The question is at which biaxial strain in the (001) plane the mean nearest-neighbour distance of Ba2LaCu3O7 (Pmmm) reaches 2.094 Å, to within 0.002 Å. We answer it by calculation with PBEsol in VASP. We should keep in mind that runs can only be made at the following settings: -1.6, -0.8, 0, +0.8 and +1.6 %.

The first run, at +1.6 %, gives 2.117 Å.

The value so far is too high. Since stretching a crystal usually moves its atoms apart, the next setting should lie on the side this indicates, and so we take +0.8 %, which gives 2.106 Å.

A straight line through the last two runs reaches the target at about −0.07 %. The nearest available setting is 0 %, and it gives 2.095 Å.

This result is within the tolerance, so the search is finished.